Finding the biaxial strain in the (0001) plane at which VReS4 (P-6m2) reaches a target density

At which biaxial strain in the (0001) plane does the density of VReS4 (P-6m2) reach 6.414 g/cm³, within 0.020 g/cm³? This section answers the question with PBE+D3(BJ) calculations in VASP. Calculations are available only at -1.5, 0, +1.5 and +3 %.

Beginning at 0 %, the calculation returns 6.251 g/cm³. So far the value is too low. It is known that stretching a crystal usually lowers its density. The next run accordingly used −1.5 % and obtained 6.406 g/cm³. With this result inside the tolerance, the search is complete.